The search covers 9 crystals of space group P4/mmm and looks for a Young's modulus of 265.8 GPa within 5.0 GPa. Each candidate is calculated in turn with SevenNet-0 in SevenNet 0.13.0.

The formation energy of every candidate is known from earlier calculations and is listed below.

| candidate | formation energy (eV/atom) |
|---|---|
| Zr2Hf2C | -0.3853 |
| HfGeN2 | -0.5364 |
| LaTiSO2 | -2.5917 |
| HfSnSO2 | -1.9452 |
| ZrHfN2 | -1.7464 |
| La6MgInC2 | -0.2710 |
| ScZn2Ge | -0.4502 |
| Sr2TaSnO6 | -2.5712 |
| CoSiGe | -0.3367 |

Within crystals of space group P4/mmm, candidates with a higher formation energy have mostly shown a lower Young's modulus in earlier results, which directs the selection.

1. HfGeN2 comes first and gives 186.0 GPa.
2. The result lies below the target, so the search moves to a lower formation energy. ZrHfN2, at -1.7464 eV/atom, gives 263.6 GPa.

With this crystal the target 265.8 GPa is met, and the search ends after two runs.